# Finding the strain along [001] under uniaxial stress that gives AlP (zinc blende) a wanted mean nearest-neighbour distance

At which strain along [001] under uniaxial stress does AlP (zinc blende) have a mean nearest-neighbour distance of 2.411 Å, within 0.001 Å? To find out, we run GFN1-xTB calculations in tblite at several settings. Calculations are available only at -2, -1, 0, +1 and +2 %, so the answer has to be chosen from among these settings.

At 0 %, the first run gives a value of 2.408 Å. We know that stretching a crystal usually moves its atoms apart. With the value so far too low, this tells us to continue with +2 %, and that run yields 2.414 Å.

A straight line through the last two runs reaches the target at about +1.0 %. The nearest available setting is +1 %, which gives 2.411 Å. That is close enough to the target, and the search is complete after three runs.